This section describes a search among 10 crystals that contain lead for a minimum direct gap of 0.790 eV (tolerance 0.080 eV). Candidates were calculated sequentially with WC in Quantum ESPRESSO 7.5. The atomic positions and cell parameters used were those obtained from a previous PBEsol relaxation.

The mean atomic mass of each candidate is already known and is listed below.

| candidate | mean atomic mass (u) |
|---|---|
| HfTiPb2O6 (Pmm2) | 73.7 |
| Cs2GePbCl6 (Fm-3m) | 75.8 |
| CaSn3Pb2O9 (P4mm) | 63.6 |
| SrZrTiPbO6 (P4mm) | 53.0 |
| CdPb4SeS4 (Cm) | 114.8 |
| Hg3Pb3TeSe2S3 (P31m) | 133.8 |
| BaPbCl6 (R-3m) | 69.7 |
| HfSnPb2O6 (Amm2) | 80.8 |
| Pb3Te2Se (I4/mmm) | 159.3 |
| Zr2Pb3O7 (I4/mmm) | 76.3 |

Previous results for crystals that contain lead show a general tendency for the minimum direct gap to be smaller when the mean atomic mass is higher, and candidates were chosen with this in mind.

1. The calculation for Pb3Te2Se, the first candidate, gives 0.286 eV.
2. The result is under the target, so we moved to Hg3Pb3TeSe2S3, a crystal with a lower mean atomic mass (133.8 u). Its value is 0.546 eV.
3. A straight line through the last two results puts the target at a mean atomic mass of about 109.9 u. Of the remaining candidates, CdPb4SeS4 comes closest (114.8 u), and it gives 0.735 eV.

The search thus ends with this crystal, whose value agrees with the target of 0.790 eV within the tolerance.